I want to find the biaxial strain in the (0001) plane at which Sc3GaO6 (R3) has an in-plane stress of -7.647 GPa, to within 0.800 GPa. The runs use r2SCAN in VASP. For reference, the settings that can be run are -2, -1, +1 and +2 %. Values in between cannot be computed directly.

First run: at +2 %, the value is 7.530 GPa. The value so far is too high. Since more stretching needs more tensile stress, the next run moves to +1 %, which gives 3.849 GPa.

The straight line through the two latest points crosses the target at roughly -2.1 %. At -2 %, the nearest setting, the value is -8.094 GPa. The result is within the tolerance, so no further runs are needed. The search took three runs in total.

The table below lists all runs described above, in the order in which they were made.

| strain (%) | in-plane stress (GPa) |
|---|---|
| 2 | 7.530 |
| 1 | 3.849 |
| -2 | -8.094 |